### Finding the biaxial strain in the (0001) plane at which GeSb2Te4 (R3m) reaches a target in-plane stress

For GeSb2Te4 (R3m), we look for the biaxial strain in the (0001) plane that gives an in-plane stress of 1.4 GPa within 0.1 GPa. Each run is a calculation with rev-vdW-DF2 in VASP. Each run must use one of the following settings: -2, -1, +1 and +2 %.

Starting at -2 %, the value comes out as -1.6 GPa. The value obtained so far is too low. Since more stretching needs more tensile stress, the next run uses -1 %, which gives -0.8 GPa.

A linear estimate from the last two runs places the target near +1.8 %. We therefore run at +2 %, the closest setting available, and obtain 1.3 GPa. This meets the target: at +2 %, the value is 1.3 GPa.

The table below lists all runs described above, in the order in which they were carried out.

<table>
<tr><th>strain (%)</th><th>in-plane stress (GPa)</th></tr>
<tr><td>-2</td><td>-1.6</td></tr>
<tr><td>-1</td><td>-0.8</td></tr>
<tr><td>2</td><td>1.3</td></tr>
</table>